Searching cadmium-doped crystals that contain oxygen for a target change in volume per atom

Which of 13 cadmium-doped crystals that contain oxygen reaches a change in volume per atom of 1.93 %, within 0.20 %? We answer this with PET-OMat-S in UPET, calculating one candidate at a time.

Each candidate already has a distance to the site's neighbours from earlier calculations. The table collects these values.

```
candidate  crystal structure                      defect  mean distance to neighbours (Å)
Li3MnO2F2               Cmmm  Cd-doped, cell of 32 atoms                            2.135
Ti2O3                   R-3c  Cd-doped, cell of 40 atoms                            2.286
K2TaNbO6               Fm-3m  Cd-doped, cell of 30 atoms                            2.831
NaCrO2                  C2/m  Cd-doped, cell of 32 atoms                            2.363
ScMnAsO               P4/nmm  Cd-doped, cell of 32 atoms                            2.498
La2SO2                 P-3m1  Cd-doped, cell of 30 atoms                            2.490
CaAgPO4                 Cmcm  Cd-doped, cell of 28 atoms                            2.408
HfSiO4              I4_1/amd  Cd-doped, cell of 36 atoms                            2.337
ScAl2BiO6                 R3  Cd-doped, cell of 40 atoms                            2.399
GaFeO3                   R32  Cd-doped, cell of 40 atoms                            2.269
Al2GaInO6              P-3m1  Cd-doped, cell of 40 atoms                            2.146
LaAlO3                  R-3c  Cd-doped, cell of 40 atoms                            2.186
Cu2O                   Pn-3m  Cd-doped, cell of 24 atoms                            2.217
```

In earlier results, cadmium-doped crystals that contain oxygen whose distance to the site's neighbours is larger mostly show a change in volume per atom that is smaller. The choice of candidates relies on this.

1. We start with Cd-doped Al2GaInO6, whose change in volume per atom comes out as 4.04 %.
2. The result exceeds the target. We pick Cd-doped NaCrO2, with a larger distance to the site's neighbours of 2.363 Å, and obtain 0.77 %.
3. A straight line through the last two results puts the target at a distance to the site's neighbours of about 2.286 Å. Among the remaining candidates, Cd-doped Ti2O3 comes nearest (2.286 Å), and it gives 1.81 %.

With this result inside the tolerance, the search is complete.